NiPd (WC type): matching a target mean nearest-neighbour distance by adjusting the biaxial strain in the (10-10) plane

This search asks which biaxial strain in the (10-10) plane gives NiPd (WC type) a mean nearest-neighbour distance of 2.600 Å, within 0.002 Å. The calculations are done with AM05 in Quantum ESPRESSO 7.5. Runs can be done at 0, +0.75, +1.5 and +2.25 %, but not at any setting in between or beyond.

A first calculation at 0 % yields 2.589 Å. The value we have is too low, and we know that stretching a crystal usually moves its atoms apart. That points us to +0.75 %. This run gives 2.601 Å. This result is close enough, so no further runs are needed. If we interpolate between the runs, the value of exactly 2.600 Å falls at about +0.688 %.